Out of 8 point defects in crystals that contain nitrogen, we look for one with a defect formation energy of 1.54 eV, within 0.20 eV, and compute the defect formation energy one candidate at a time with SevenNet-l3i5 in SevenNet.

We know the outward shift of the neighbours of every candidate from earlier calculations. The table shows them.

```
candidate  crystal structure                                                                              defect  mean outward shift of neighbours (Å)
ZnN6                      C2                                           N vacancy (site 8 of 8), cell of 41 atoms                                −0.485
TaWN2                   Imm2                                                         W vacancy, cell of 31 atoms                                 0.070
Ti3TlN                 Pm-3m                                                        Tl vacancy, cell of 34 atoms                                −0.019
AlBN2                     Cm  N vacancy (site 3 of 4), −0.5% biaxial strain in the (001) plane, cell of 31 atoms                                 0.130
Hf2TiCN2              I4/mmm                                                         N vacancy, cell of 29 atoms                                 0.034
ZrN                NiAs type                                                         N vacancy, cell of 35 atoms                                 0.014
WN                  wurtzite                                                         W vacancy, cell of 35 atoms                                 0.015
YSc3AlN5                 R3m                                           N vacancy (site 5 of 5), cell of 29 atoms                                 0.145
```

For point defects in crystals that contain nitrogen, earlier results tell us something useful: when the outward shift of the neighbours is larger, the defect formation energy is mostly higher too. So we let the outward shift of the neighbours steer the search. The first candidate is the N vacancy in AlBN2, which gives 5.26 eV. Too high. We move to a smaller outward shift of the neighbours and take the Tl vacancy in Ti3TlN, whose outward shift of the neighbours is −0.019 Å. It gives 1.40 eV. Here we find it: this is the crystal we are after.